Picking a crystal by its formation energy from among crystals that contain zinc

Using MACE-MPA-0 in MACE, I searched 12 crystals that contain zinc for a formation energy of -0.81 eV/atom, within 0.05 eV/atom, one calculation at a time.

Here is the mean nearest-neighbour distance of each candidate, as found in earlier calculations.

| candidate | structure | mean nearest-neighbour distance (Å) |
|---|---|---|
| Mg2Zn5CdO8 | Cm | 2.008 |
| KZn4AsO3 | P-6m2 | 2.128 |
| ZnGeO2 | P3m1 | 2.026 |
| ZnIn2SiO6 | P-6m2 | 1.921 |
| Mg6ZnO7 | R-3m | 2.126 |
| MgZn2Cd2S5 | C2/m | 2.559 |
| Mg2Zn2CdS5 | R3m | 2.410 |
| ZnS | zinc blende | 2.359 |
| MgZn5Se6 | R3 | 2.498 |
| Zn2GaIn3O8 | R-3m | 2.070 |
| Zn4Ga2O7 | P6_3/mmc | 1.986 |
| ZnFe6Si | P2/m | 2.465 |

Earlier results for crystals that contain zinc show that those with a larger mean nearest-neighbour distance mostly have a higher formation energy, and I used this to guide my choice. I started with KZn4AsO3, which gives -1.06 eV/atom. That is too low, so next comes a crystal with a larger mean nearest-neighbour distance: ZnS, with 2.359 Å. It gives -0.82 eV/atom. That meets the target of -0.81 eV/atom, so this crystal is the one.